The question here is which of 10 crystals that contain sulfur has a density of 6.90 g/cm³, within 0.10 g/cm³. The density is calculated with SevenNet-l3i5+D3(BJ) in SevenNet, one candidate at a time. The mean atomic mass of each candidate is already known and is listed below.

| candidate | structure | mean atomic mass (u) |
|---|---|---|
| ZrSnS4 | P-3m1 | 56.36 |
| PtSn2Se5S | Cm | 95.49 |
| Mg3ZnCd2Se3S3 | P31m | 58.02 |
| SnSeS | P2/m | 76.58 |
| CuInS2 | I-42d | 60.62 |
| In4TeSeS2 | Cm | 91.25 |
| BiSI | Pnma | 122.65 |
| Pt2Sn2SeS7 | Cm | 77.58 |
| LaAgSO | P3m1 | 73.71 |
| SnS2 | I-42d | 60.94 |

The choice is guided by a trend seen in earlier results for crystals that contain sulfur: a higher mean atomic mass mostly comes with a higher density.

For SnSeS, the first candidate, the result is 5.18 g/cm³.

The result is too low. Following the rule of thumb, we pick BiSI, which has a higher mean atomic mass of 122.65 u, and obtain 6.85 g/cm³.

That settles the search: this crystal is the one that was looked for.